### Which of the crystals that contain ruthenium has the wanted density of states near the Fermi level

I search 11 crystals that contain ruthenium for a density of states near the Fermi level of 1.231 states/eV per atom, allowing 0.030 states/eV per atom. One candidate at a time, I compute the density of states near the Fermi level with revPBE in VASP.

From earlier calculations, the candidates have the following mean nearest-neighbour distances.

| candidate | mean nearest-neighbour distance (Å) |
|---|---|
| CaLaRu2O6 (Fm-3m) | 2.1532 |
| AgRu (WC type) | 2.7636 |
| ZrRuP (P-62m) | 2.5600 |
| Al2CoRu (I4/mmm) | 2.5483 |
| TiRuP (P-62m) | 2.4725 |
| AlRu (CsCl type) | 2.6114 |
| HfRuP (P-62m) | 2.5455 |
| RuSi2 (fluorite) | 2.4668 |
| NbRu (P4/mmm) | 2.7707 |
| GaAuRu2 (P4/mmm) | 2.6491 |
| Ta2RuN3 (P-6) | 2.0684 |

Earlier results for crystals that contain ruthenium show that those with a larger mean nearest-neighbour distance mostly have a higher density of states near the Fermi level. I use this to choose the next candidate.

I start with ZrRuP, whose density of states near the Fermi level comes out as 0.643 states/eV per atom. To bring the value up I need a larger mean nearest-neighbour distance, so I calculate NbRu (2.7707 Å) and find 1.236 states/eV per atom. That matches the target of 1.231 states/eV per atom within the tolerance, so I stop here.